The aim is to establish the pressure for which the lattice parameter a of Si (diamond) lies within 0.007 Å of 5.398 Å. To this end, runs at several settings were made with PBEsol in VASP 6.6.1. The available settings are restricted to 0, 2, 4, 6 and 8 GPa, and no intermediate values can be computed.

At 0 GPa, the starting point, the result is 5.435 Å. The value obtained so far is too high. Since pressure usually shortens the lattice parameters, the next run is made at 4 GPa, which gives 5.365 Å. On a linear estimate from the preceding two runs, the target should be met near 2.1 GPa. The next run is at 2 GPa, the nearest setting available, and gives 5.398 Å. The deviation from the target is within the tolerance, and the search ends here.